The question is which of 9 crystals that contain germanium has a band gap of 3.3 eV, to within 0.2 eV. We answer it with mBJ calculations in VASP, one candidate at a time. The structures come from a prior relaxation with PBE.

The following table gives the mean atomic mass of each candidate, available before the search.

| candidate | mean atomic mass (u) |
|---|---|
| Hf3Si2Ge2SnO16 (Pmm2) | 46.3 |
| Mg2GeSnN4 (Pc) | 37.0 |
| ZrHfGe2O6 (P4/mmm) | 51.1 |
| GePbO2 (Cmc2_1) | 78.0 |
| GeO2 (Pbcn) | 34.9 |
| ZrHf2GeO8 (Cm) | 54.1 |
| SiGe3O8 (C2) | 31.2 |
| Zr2GeO6 (C2) | 39.0 |
| GeSb2S4 (I-4m2) | 63.5 |

Among crystals that contain germanium, a higher mean atomic mass mostly goes with a smaller band gap in earlier results. We use this trend to choose the next candidate.

1. We start with GeSb2S4, whose band gap comes out at 0.0 eV.
2. Since the result is too low, the next candidate has a lower mean atomic mass. For Zr2GeO6 (39.0 u), we obtain 6.0 eV.
3. The last two results place the target at a mean atomic mass of about 50.0 u on a straight line. Nearest among the remaining crystals is ZrHfGe2O6 (51.1 u), which gave 2.2 eV.
4. A linear estimate from the last two points suggests a mean atomic mass near 47.6 u. The closest remaining candidate is Hf3Si2Ge2SnO16, at 46.3 u, giving 3.3 eV.

This crystal is the one sought, and the search ends.